## Finding the biaxial strain in the (010) plane that gives ZrTiPt2Si4 (Pm) a wanted mean nearest-neighbour distance

For ZrTiPt2Si4 (Pm), the mean nearest-neighbour distance is to be brought to 2.5563 Å, within 0.0007 Å, by choosing the biaxial strain in the (010) plane. Calculations with PET-MAD-S 1.6 in UPET at different settings settle the question. Calculations are available only at -1.5, -0.75, 0, +0.75 and +1.5 %, so the answer has to be chosen from among these settings.

Starting at 0 %, the result is 2.5528 Å.

The result falls short of the target, and one run cannot tell us which way to go. A second run at +0.75 % gives 2.5505 Å.

That step went the wrong way, so the next run is at -0.75 %, in the opposite direction, and gives 2.5560 Å.

This is within the tolerance, so the search ends here after three runs.

The table below lists every run described above, in the order in which it was carried out.

| strain (%) | mean nearest-neighbour distance (Å) |
|---|---|
| 0 | 2.5528 |
| 0.75 | 2.5505 |
| -0.75 | 2.5560 |